We want to find the pressure at which GaCu3N (Pm-3m) has a change in volume per atom of -3.32 %, within 0.20 %. The runs are done with PBEsol in VASP. Keep in mind that calculations are available only at 2.5, 5, 7.5 and 10 GPa, so the answer has to be one of these settings.

Starting at 7.5 GPa, we find -4.72 %. The result falls short of the target. A second point is needed to see the trend, and at 5 GPa we find -3.29 %. The result lies within the tolerance, and we are done.